The task is to find the strain along [010] under uniaxial stress at which the density of TiIr2RuO8 (Cmm2) reaches 8.30 g/cm³, within 0.01 g/cm³. This is answered by calculations with SevenNet-0 in SevenNet 0.13.0. Calculations can be carried out only at the following settings: -1.6, -0.8, 0, +0.8 and +1.6 %.

The initial calculation at -1.6 % yields 8.46 g/cm³. The result so far is too high, and since stretching a crystal usually lowers its density, the setting -0.8 % is the appropriate next step. It gives 8.42 g/cm³. A straight line through the last two runs reaches the target at about +1.60 %. The nearest available setting is +1.6 %, which gives 8.30 g/cm³. This is within the tolerance, and the search ends here.